A target band gap among crystals that contain indium

The task: find, among 11 crystals that contain indium, a crystal whose band gap is 1.642 eV within 0.100 eV. We run HISS in the unnamed code, one candidate at a time. The crystal structures were relaxed beforehand with r2SCAN, a different method from the one used here.

Here is the mean atomic mass of every candidate, which we know beforehand.

```
candidate           mean atomic mass (u)
Al3GaInSb5 (R3m)                      87
Al2In2SbP3 (Amm2)                     62
Ga4In3P7 (R3m)                        60
Al2GaInN4 (P3m1)                      37
InCuSeS (C2)                          72
Sc2AlIn2N5 (C2/m)                     42
In3CoNi2 (Cmmm)                       87
InFe (P6/mmm)                         85
In4As3P (P-43m)                       89
In2Ni3Ag (P6/mmm)                     86
InPt3 (Cu3Au type)                   175
```

Earlier results for crystals that contain indium show that those with a higher mean atomic mass mostly have a smaller band gap. We use this to choose the next candidate. We start with Ga4In3P7: 2.019 eV. Too high. We move to a higher mean atomic mass and take InCuSeS, with 72 u, which gives 0.353 eV. Drawing a line through the last two points, the target sits near a mean atomic mass of 63 u. Al2In2SbP3 comes closest with 62 u and gives 1.622 eV. That matches the target 1.642 eV within the tolerance, so this is the crystal we wanted.